The question addressed is which of 11 crystals that contain molybdenum reaches an elastic constant C33 of 227 GPa, within 20 GPa. The elastic constant C33 is obtained candidate by candidate from MACE-MPA-0 calculations in MACE.

The table below lists the volume per atom of the candidates, taken from earlier calculations.

```
candidate           volume per atom (Å³)
ZrRuMo4N6 (P3m1)                    10.3
HfWMoC2 (R3m)                       12.5
MoPb2 (P6_422)                      22.6
Pd8Mo (I4/mmm)                      15.4
Co3MoGe4 (R3)                       13.3
Na2ReMoO6 (R-3)                     12.0
ReMoB2 (I4_1md)                     10.2
Al7Ir3WMo (P312)                    14.7
TiCo3Pt3Mo (P-4m2)                  13.8
Zr3Al2MoN2 (P3m1)                   15.7
Re2MoO9 (P4/mmm)                    13.8
```

For crystals that contain molybdenum, earlier results indicate that the elastic constant C33 is mostly lower where the volume per atom is larger. This trend is used to choose the next candidate. The first calculation, for ZrRuMo4N6, gives 658 GPa. This is too high, so a crystal with a larger volume per atom is taken next. The choice is MoPb2, with a volume per atom of 22.6 Å³, and it gives 167 GPa. Since the result is too low, the search moves to a smaller volume per atom. The candidate Zr3Al2MoN2, whose volume per atom is 15.7 Å³, gives 234 GPa. This result matches the target within the tolerance, so the crystal is the one being looked for. The search required three runs.